## Candidates for a target effective electron mass among crystals that contain tellurium

Among 13 crystals that contain tellurium, one with an effective electron mass of 0.27 mₑ, within 0.01 mₑ, is sought. Calculations use PBEsol in VASP 6.6.1, one candidate per run.

For each candidate, band gap is already available from earlier calculations:

| candidate | structure | band gap (eV) |
|---|---|---|
| Zn4TeS3 | P-4m2 | 1.060 |
| Cd5Te4Se | I-4m2 | 0.526 |
| Rb2Te | antifluorite | 1.897 |
| Zn4Cd4Te7Se | P3m1 | 0.763 |
| NaSbTeSe | P2/m | 0.448 |
| Mg3TeSe2 | Cmc2_1 | 2.372 |
| Mg5ZnTeSe3S2 | Pm | 1.434 |
| Mg2Zn2Cd4Te5Se3 | Pm | 0.662 |
| K4Li4Te3S | I4mm | 2.461 |
| CaLi3GaTe4 | P-43m | 0.624 |
| Cs2BiSbTe4 | C2/m | 0.761 |
| MgZn3CdTe5 | R3m | 0.941 |
| Zn2TeSe | I-42d | 1.151 |

Earlier results for crystals that contain tellurium show that a larger band gap mostly goes with a larger effective electron mass. This guides the choice among crystals that contain tellurium.

1. Candidate 1: Zn4Cd4Te7Se. Result: 0.07 mₑ.
2. The last value is too low. Moving to a larger band gap, the next candidate is Mg3TeSe2, with 2.372 eV. It gives 0.18 mₑ.
3. The result is below the target, so the next candidate has a larger band gap: K4Li4Te3S, at 2.461 eV. It gives 0.27 mₑ.

This is the crystal sought, and the search ends.